Finding the biaxial strain in the (001) plane that gives Fe (I4/mmm) the mean nearest-neighbour distance we want

The question here is at which biaxial strain in the (001) plane the mean nearest-neighbour distance of Fe (I4/mmm) reaches 2.4050 Å, within 0.0020 Å. We'll answer it with r2SCAN calculations in VASP 6.6.1. Keep in mind that the choices are -1.5, -1, -0.5 and 0 %. We can't do a run at any other setting.

Our first run is at 0 %, and it comes out at 2.4167 Å. We know that stretching a crystal usually moves its atoms apart. With the current value too high, the sensible next step is -0.5 %, and that gives 2.4046 Å. That lands inside the tolerance around the target of 2.4050 Å, so we stop. To hit 2.4050 Å exactly, interpolation between the runs suggests about -0.483 %.